Calculations with MACE 0.3.16 at the MACE-MPA-0 level are used to find the thickness of a film with (100) faces at which ZrO2 (I4_1/amd) has a mean nearest-neighbour distance of 2.0525 Å ± 0.0020 Å. Calculations are available only at 4, 6, 8.1 and 10.1 Å.

The first run, at 4 Å, gives 2.0225 Å.

The search started at an end of the setting range. That run gave a value below the target, so the remaining candidates all lie on one side of it. 6 Å is next and gives 2.0309 Å.

Continuing in the same direction, the run at 8.1 Å gives 2.0337 Å.

The last step moved in the right direction but not far enough. The next run, at 10.1 Å, gives 2.0533 Å.

This is within the tolerance, and the search ends.

Table of runs, in the order performed:

```
thickness (Å)  mean nearest-neighbour distance (Å)
4                                           2.0225
6                                           2.0309
8.1                                         2.0337
10.1                                        2.0533
```